For ZrHfO4 (Cmmm), the strain along [100] under uniaxial stress giving a volume per atom of 12.98 Å³ within 0.01 Å³ is sought through PET-MAD-S 1.6 calculations in UPET 0.3.1. The accessible settings are limited to 0, +1, +2 and +3 %.

Initially, at 0 %, the value is 12.70 Å³. Physical reasoning sets the next step: stretching a crystal usually gives it more volume. As the value is too low, the search continues at +2 % and obtains 12.88 Å³. The linear estimate from the last two runs is about +3.1 %. At +3 %, nearest to it, the result is 12.98 Å³. Since this matches the target of 12.98 Å³ within the tolerance, no further runs are needed.